At which biaxial strain in the (001) plane does the density of Sb4As3I3 (C2/m) reach 6.21 g/cm³, within 0.01 g/cm³? We answer this with PBE+D3(BJ) calculations in VASP. The accessible settings are restricted to -2, -1, 0, +1 and +2 %.

We begin at +2 % and obtain 6.03 g/cm³. With the value too low, the next step follows from physics: stretching a crystal usually lowers its density. Hence +1 %, giving 6.08 g/cm³.

The linear estimate is about -1.6 %. Its nearest available setting, -2 %, returns 6.21 g/cm³. This is within tolerance of the target, and no further runs are needed.